Finding a match for a given maximum zone-centre phonon frequency without LO shift in crystals that contain hafnium

This memo tracks a search over 12 crystals that contain hafnium. Target maximum zone-centre phonon frequency without LO shift: 671.48 cm⁻¹, within 20.00 cm⁻¹. Runs use PBEsol in VASP 6.6.1, one crystal at a time.

Earlier calculations give the mean nearest-neighbour distance of each candidate:

```
candidate    structure  mean nearest-neighbour distance (Å)
HfGeO4        P2_12_12                                1.916
Mg2ZrHfO6       P4/mmm                                2.187
HfPt         CsCl type                                2.847
Hf4CN2          I4/mmm                                2.224
HfTaC2            R-3m                                2.245
HfTiSi4           P2/c                                2.555
Mg2Hf      cubic Laves                                2.975
HfGeO4          P4/nbm                                1.857
HfWSi             Pnma                                2.570
Hf2TaC3         I4/mmm                                2.246
HfS2             Fd-3m                                2.528
HfGeO4            C2/m                                1.840
```

Earlier results for crystals that contain hafnium show that a larger mean nearest-neighbour distance mostly goes with a lower maximum zone-centre phonon frequency without LO shift. This guides the choice.

1. First candidate: HfGeO4 (P4/nbm). Its maximum zone-centre phonon frequency without LO shift is 793.31 cm⁻¹.
2. Too high. We choose Mg2ZrHfO6, with a larger mean nearest-neighbour distance of 2.187 Å. It gives 866.92 cm⁻¹.
3. The result for Mg2ZrHfO6 moved away from the target, against the rule of thumb. The mean nearest-neighbour distance does not decide alone. The search continues. As the result was above the target, the next candidate needed a larger mean nearest-neighbour distance. HfS2, with 2.528 Å, gave 330.11 cm⁻¹.
4. A straight line through the last two results puts the target at a mean nearest-neighbour distance of about 2.311 Å. Of those left, Hf2TaC3 comes nearest (2.246 Å). It gives 661.37 cm⁻¹.

This is the crystal that was looked for. The search ends after four runs.